Calculations with revPBE in GPAW, made for one candidate at a time, are to find which of 11 crystals that contain tin has a band gap of 1.249 eV, within 0.090 eV. The crystal structures had been relaxed beforehand with PBEsol. For all candidates, the mean atomic mass is known beforehand. It is listed below.

```
candidate	mean atomic mass (u)
SiGeSn (P3m1)	73.1
CaLiNbSnO6 (F-43m)	35.5
Ti2CdSnO6 (R3)	42.3
SnSO (P2_13)	55.6
SnSiO4 (P2_1/c)	35.1
Ge2SnN4 (P2_1/m)	45.7
SnO2 (I4_1/amd)	50.2
Ba4Zr2SnPbO12 (I4/mmm)	62.5
TiSiSn2O8 (I-4m2)	36.8
SiSnC2 (P3m1)	42.7
HfSnPbC (P3m1)	129.1
```

Previous results for crystals that contain tin show mean atomic mass and band gap mostly moving in opposite directions, those with a higher mean atomic mass having a smaller band gap. This guides the selection. First, SiSnC2 is calculated. Its band gap comes out as 1.674 eV. Since the value is too high, SnSO is chosen next for its higher mean atomic mass of 55.6 u. It yields 0.295 eV. A straight line through the last two results suggests a mean atomic mass near 46.7 u. Ge2SnN4, at 45.7 u, is the nearest remaining candidate and yields 1.231 eV. It is thus the crystal that was looked for.